Films that contain yttrium: selection by band gap

This search looks for a crystal among 11 films that contain yttrium whose band gap comes to 0.854 eV, to within 0.100 eV. Each is calculated in turn with PBEsol in the unnamed plane-wave code.

For each candidate, mean nearest-neighbour distance is already known from earlier calculations:

```json
[
  {"candidate": "Y2CoNiGe(100)", "crystal structure": "–", "film": "8 Å, Co at the surface", "mean nearest-neighbour distance (Å)": 2.5152},
  {"candidate": "Y2BiO2(101)", "crystal structure": "I4/mmm", "film": "11.1 Å", "mean nearest-neighbour distance (Å)": 2.3836},
  {"candidate": "YAl4N5(100)", "crystal structure": "C2/m", "film": "13.0 Å", "mean nearest-neighbour distance (Å)": 1.9691},
  {"candidate": "YNbN2(11-20)", "crystal structure": "P6_3/mmc", "film": "6.3 Å", "mean nearest-neighbour distance (Å)": 2.1082},
  {"candidate": "Ba2YNbO6(110)", "crystal structure": "Fm-3m", "film": "8.9 Å", "mean nearest-neighbour distance (Å)": 2.1411},
  {"candidate": "YGaPt2(11-20)", "crystal structure": "P6_3/mmc", "film": "10.8 Å", "mean nearest-neighbour distance (Å)": 2.6475},
  {"candidate": "Y4HfN5(110)", "crystal structure": "I4/m", "film": "10.7 Å", "mean nearest-neighbour distance (Å)": 2.2558},
  {"candidate": "Y2Si2O7(110)", "crystal structure": "C2/m", "film": "10.7 Å", "mean nearest-neighbour distance (Å)": 1.7370},
  {"candidate": "YSc2InN4(100)", "crystal structure": "I-4m2", "film": "11.6 Å", "mean nearest-neighbour distance (Å)": 2.2164},
  {"candidate": "LaLuY2O6(11-20)", "crystal structure": "P3m1", "film": "7.4 Å", "mean nearest-neighbour distance (Å)": 2.1789},
  {"candidate": "YMnAl(100)", "crystal structure": "P4/nmm", "film": "6.3 Å", "mean nearest-neighbour distance (Å)": 2.5664}
]
```

Guide for the selection: in earlier results for films that contain yttrium, mean nearest-neighbour distances and band gaps mostly move in opposite directions.

Run 1, Y4HfN5(110): 0.000 eV.

Result too low. Next candidate YNbN2(11-20), mean nearest-neighbour distance 2.1082 Å, smaller than before. Result 0.000 eV.

This lies below the target. A crystal with a smaller mean nearest-neighbour distance is tried next: YAl4N5(100), at 1.9691 Å. The result is 0.162 eV.

The result is below target, so Y2Si2O7(110), with a smaller mean nearest-neighbour distance of 1.7370 Å, is next. It gives 4.282 eV.

After four runs, the search stops here. The trend in the results and the search rule place the wanted mean nearest-neighbour distance between 1.7370 Å and 1.9691 Å, and no untried crystal has a value there. The nearest was YAl4N5(100)'s, at 0.162 eV.